The share of Nb replaced by V at which Nb4N5 (I4/m) reaches the wanted lattice parameter c

In this part we want to find the share of Nb replaced by V at which the lattice parameter c of Nb4N5 (I4/m) reaches 4.2051 Å, within 0.0200 Å. To answer this we ran calculations with PET-MAD-S 1.6 in UPET. Only the settings 0, 25, 50, 75 and 100 % were possible for the runs.

The first run, at 100 %, gives 3.9650 Å. The value from the first run, at the extreme setting, was too low. With only one direction left to go, we moved on to 75 %. This run gave 4.0269 Å. Drawing a straight line through the last two results puts the target near 3 %, so we ran the closest available setting, 0 %, and got 4.2736 Å. From a straight line through the last two runs we expect the target at about 21 %. The nearest setting is 25 %, giving 4.2061 Å. We stopped here, since this result is within the tolerance. In total the search took four runs.